A target Young's modulus among crystals that contain tantalum

Using PET-OMat-S in UPET, we calculate the Young's modulus of 17 crystals that contain tantalum one at a time until one lies within 10 GPa of 133 GPa.

The table below lists the formation energy of each candidate from earlier calculations.

| candidate | structure | formation energy (eV/atom) |
|---|---|---|
| Ta3Si4As2 | C222 | -0.310 |
| TaWMoP3 | R3 | -0.647 |
| TiTaW2 | P4/mmm | -0.004 |
| TaMo2Si6 | C222 | -0.448 |
| TaAl10Co | R-3 | -0.134 |
| Ta8Ni3Pt | I4_122 | -0.286 |
| TaMnAlRh | F-43m | -0.571 |
| Ti3TaNb4Ru8 | P4mm | -0.409 |
| ZrTa2N3 | P-3m1 | -1.223 |
| Sc3Ta3Cd2 | P-4m2 | 0.150 |
| ScTaPd2Ge2 | R3m | -0.554 |
| LiZrTa | P6_3/mmc | 0.305 |
| TaRhRu2 | P4/mmm | -0.322 |
| HfTa6NbSi8 | Amm2 | -0.300 |
| TaAl2Pt | I4/mmm | -0.311 |
| ScTaSn2 | Pmn2_1 | -0.070 |
| TaMo7 | P2/m | -0.049 |

Among crystals that contain tantalum, a higher formation energy has mostly gone with a lower Young's modulus in earlier results. The search uses this to choose candidates.

First we calculate TaMo2Si6: the Young's modulus is 324 GPa.

We need a lower value and therefore a higher formation energy. The next candidate, LiZrTa (0.305 eV/atom), yields 99 GPa.

Drawing a straight line through the last two results gives a formation energy of about 0.191 eV/atom for the target. Next, then, is Sc3Ta3Cd2 (0.150 eV/atom), with 97 GPa.

The result for Sc3Ta3Cd2 moved away from the target, against the rule of thumb. The formation energy is therefore not all that counts, and the search goes on. Since the value is below the target, the next choice is TiTaW2, whose formation energy is lower at -0.004 eV/atom. The result is 105 GPa.

This is too low, so the next candidate has a lower formation energy: TaAl10Co, with -0.134 eV/atom. It gives 138 GPa.

This crystal is the one that was looked for, and the search ends.